We look for the pressure that brings the lattice parameter a of SiO2 (P4_12_12) to 4.751 Å, within 0.020 Å, using PET-OMat-S calculations in UPET 0.3.1. Runs are possible only at the following settings: 0, 1.5, 3 and 6 GPa.

The first run, at 1.5 GPa, gives 4.958 Å. So far the value is too high, and pressure usually shortens the lattice parameters. Hence the next run uses 3 GPa. Result: 4.864 Å. A straight line through the last two runs reaches the target at about 4.8 GPa. The nearest available setting is 6 GPa, which gives 4.746 Å. This matches the target of 4.751 Å within the tolerance, so the search ends after three runs.